Calculations with PBE+D3(BJ) in VASP, made for one candidate at a time, are to find which of 12 crystals that contain bismuth has an effective electron mass of 0.215 mₑ, within 0.020 mₑ. For each candidate the minimum direct gap is already known from earlier work of this kind and appears in the table that follows.

\begin{tabular}{lr}
\hline
candidate & minimum direct gap (eV) \\
\hline
LiBiCl4 (C2/m) & 3.1 \\
BiSb3Te3S3 (R3m) & 0.4 \\
Cd3Bi2S2Cl8 (C2/m) & 2.8 \\
InBi3Se3S3 (R3m) & 0.5 \\
AlBiTeSe2 (R3m) & 0.7 \\
Bi2Te2Se (R3m) & 0.4 \\
BiBr3 (P-31m) & 2.6 \\
Bi2Sb2Se3S3 (R3m) & 0.3 \\
BiI3 (P-3) & 2.5 \\
Bi2Te2ICl (P3m1) & 1.0 \\
BiSbS2I2 (Pmn2\_1) & 1.7 \\
Bi3As5O12 (P1) & 2.7 \\
\hline
\end{tabular}

Among crystals that contain bismuth, a larger minimum direct gap has mostly gone together with a larger effective electron mass in earlier results, and the choice of candidates follows this trend.

1. The first candidate is Cd3Bi2S2Cl8, whose effective electron mass comes out as 0.792 mₑ.
2. Too high a result calls for a smaller minimum direct gap. The choice falls on Bi2Te2ICl, whose minimum direct gap is 1.0 eV, and it gives 0.220 mₑ.

This crystal meets the target, and the search ends after two runs.